This example shows how to search for the strain along [100] under uniaxial stress that brings the volume per atom of Zn3HgTe2Se2 (Pmm2) to 26.580 Å³, within 0.007 Å³. Each run is a PBEsol calculation in GPAW. Each calculation has to use one of the settings listed here: 0, +0.5, +1 and +1.5 %.

Starting at 0 %, we obtain 26.532 Å³. So far the value is too low. Since stretching a crystal usually gives it more volume, the next setting to try is +1 %, which gives 26.630 Å³. A straight line through the last two runs reaches the target at about +0.49 %. The nearest setting available is +0.5 %, which gives 26.582 Å³. That falls within the tolerance, and the search is complete.